Calculations with PBE+D3(BJ) in GPAW 26.7.0 are used to find out which number of layers brings the minimum direct gap of AuBr (P4_2/ncm) to 1.901 eV, to within 0.020 eV. Only a fixed set of settings is available for the runs, namely 1, 2, 3 and 5 layers.

Starting at 5 layers, the calculated value is 1.501 eV.

Since the first result was too low and it came from the setting at the very end of the range, the search had to move in the only direction left. This led to 2 layers, which gave 1.645 eV.

The last step went the right way but not far enough, so the next run goes further, to 1 layer. This gives 1.897 eV.

This result is close enough to the target of 1.901 eV, and the search stops after three runs.